Search over strain along [111] under uniaxial stress for a chosen transverse strain in BeSe (zinc blende)

The question is which strain along [111] under uniaxial stress gives BeSe (zinc blende) a transverse strain of -0.21 %, within 0.02 %. It is answered by calculations with PET-OMAD-S+D3(BJ), carried out in UPET. Calculations are available only at the following settings: -1.5, -0.75, +0.75 and +1.5 %.

The first run, at -0.75 %, gives 0.12 %. It is known that a crystal that is stretched in one direction usually shrinks across it. With the current value too high, the next run therefore uses +1.5 % and returns -0.25 %. The target is enclosed by the runs at -0.75 % and +1.5 %, so the search moves to +0.75 %. This gives -0.13 %. The target of -0.21 % is bracketed by the neighbouring settings +0.75 % and +1.5 %, but neither result lies within the tolerance. The closest is +1.5 %, which gives -0.25 %. A linear interpolation between the two results suggests that the target would be reached at around +1.25 %. No setting is therefore selected.